Among 10 crystals that contain copper, I searched for the one whose minimum direct gap is 1.209 eV, with a tolerance of 0.080 eV. I calculated the minimum direct gap for each candidate in turn using revTPSS in VASP 6.6.1. The crystal structures used here had already been relaxed with r2SCAN. Before calculating anything, I listed the known mean atomic mass of every candidate.

| candidate | structure | mean atomic mass (u) |
|---|---|---|
| CdCu2SnO4 | C2/m | 52.8 |
| AlInCu2O4 | P2/m | 41.6 |
| InCu7O4 | C2/m | 52.0 |
| AlIn3Cu4O8 | P2/m | 47.1 |
| MgCu2SiSe4 | Pmn2_1 | 61.9 |
| AlCuO2 | P6_3/mmc | 30.6 |
| CuRhO2 | R-3m | 49.6 |
| AlCuO2 | R-3m | 30.6 |
| ScInCu2O4 | P2/m | 43.9 |
| GaInCu2O4 | P2/m | 47.0 |

For crystals that contain copper, earlier results suggest that the minimum direct gap is mostly smaller when the mean atomic mass is higher. I used this rule to pick candidates.

My first calculation was for AlCuO2 (P6_3/mmc), with a result of 2.506 eV. The value was too high. I therefore picked GaInCu2O4, with a higher mean atomic mass of 47.0 u, and got 0.605 eV. A linear estimate from the last two results pointed to a mean atomic mass of about 41.8 u. I picked AlInCu2O4, with 41.6 u, as the closest remaining crystal and obtained 1.157 eV. This crystal is the one I was looking for, so the search ended there.